The question is which of 10 crystals that contain selenium has a band gap of 3.5 eV, within 0.1 eV. Candidates were calculated one after another with r2SCAN using GPAW 26.7.0. Before the present calculations, all structures had been relaxed using PBEsol.

The mean atomic mass of each candidate is already known and is listed below.

```
candidate   structure  mean atomic mass (u)
GaIn3Se4        I-42m                    91
Mg4Se3S            Pm                    46
TaCu3SeS3         R3m                    68
TiSe        NiAs type                    63
RbNaLi2Se4      P-6m2                    55
NaGaSe2         I-42d                    63
Sn3Te2Se       I4/mmm                   115
Mg6TeSe3S2       P3m1                    48
Sn6SeS5          Amm2                    79
Y2ZnSe4        spinel                    80
```

In the search, use was made of the tendency, seen in earlier results for crystals that contain selenium, of a higher mean atomic mass to go mostly with a smaller band gap.

1. The calculation for Mg6TeSe3S2, taken first, gave 2.1 eV.
2. This result is too low, so a candidate with a lower mean atomic mass was taken next: Mg4Se3S, with a mean atomic mass of 46 u. It gave 3.5 eV.

The result matches the target of 3.5 eV, and the search among the crystals was ended.